### ScInO3 (P6_3/mmc): finding the right biaxial strain in the (0001) plane for a target mean nearest-neighbour distance

Take ScInO3 (P6_3/mmc). Which biaxial strain in the (0001) plane gives it a mean nearest-neighbour distance of 2.0960 Å, to within 0.0007 Å? We'll find out by running MACE-MPA-0 in MACE. The choices are -1, -0.5, 0, +0.5 and +1 %. Those are the only settings we can run.

The first run is at 0 %, and it gives 2.0998 Å. So far the value is too high. We know that stretching a crystal usually moves its atoms apart. So the next setting is -0.5 %. It gives 2.0962 Å. That is inside the tolerance. We end the search after two runs.